## Biaxial strain in the (010) plane needed for a given band gap of Ge2SiN4 (P2_1/m)

For Ge2SiN4 (P2_1/m), the biaxial strain in the (010) plane is adjusted until the band gap comes to 3.84 eV, within 0.06 eV. The band gap is calculated with HSE06@PBE in GPAW. Before these calculations, all structures had been relaxed with PBEsol. Runs are available only at 0, +1, +2 and +3 %.

The first run, at +2 %, gives 3.95 eV. This is above the target. A second run at +1 % is needed to see the trend. It gives 4.23 eV. The value moved away from the target. So the next run is at +3 %, in the other direction. It gives 3.64 eV. The search ends without a match. The target of 3.84 eV falls between the results for +2 % and +3 %. These are adjacent settings. Neither is within the tolerance. +2 % comes closest, at 3.95 eV. Interpolating linearly gives about +2.4 %.